Runs with PBE+D4 in the unnamed plane-wave code are used to determine the pressure at which AlB3N4 (Imm2) has a lattice parameter b of 12.1192 Å, within 0.0600 Å. Calculations are available only at 0, 2, 4 and 6 GPa.

At 0 GPa, the first calculation gives 13.1407 Å.

At this stage the result is too high. It is known that pressure usually shortens the lattice parameters, so the search moved to 4 GPa, which gave 12.1537 Å. As this is within the tolerance around the target, the search ends.